## Selection of a crystal with a given density from crystals that contain silicon

A density of 7.4 g/cm³, to within 0.3 g/cm³, is sought among 14 crystals that contain silicon. One candidate at a time is calculated with PBE in VASP.

The following table gives the mean atomic mass, already known, for every candidate.

```
candidate       structure  mean atomic mass (u)
Zr2VIr3Si3           Amm2                    99
Ni2SiGe            P2_1/m                    55
Si3Ge4Sn2C           P3m1                    62
CoPt3Si4               Pm                    95
Ni2Pt6Si3Ge            Pm                   120
Li2CdSiO4          C222_1                    27
CoNi3Si3Ge             Pm                    49
Li2Al2SiGe3O12         P1                    25
LaPtSi3              I4mm                    84
Si14GePb            P-42m                    42
IrRuSi2            P4/mmm                    87
ScSiGe              I-4m2                    49
Si3Ge3Sn4            Imm2                    78
Nb2SiN             P4/mmm                    57
```

In earlier results for crystals that contain silicon, the mean atomic mass and the density mostly rise together: a higher mean atomic mass is accompanied by a higher density. The choice of candidates follows this trend.

A first calculation is made for ScSiGe, giving 4.3 g/cm³. The value falls short of the target. Next, LaPtSi3 is chosen for its higher mean atomic mass (84 u), and 7.5 g/cm³ is obtained. The search is ended here, since this crystal is the one sought. It was found after two runs.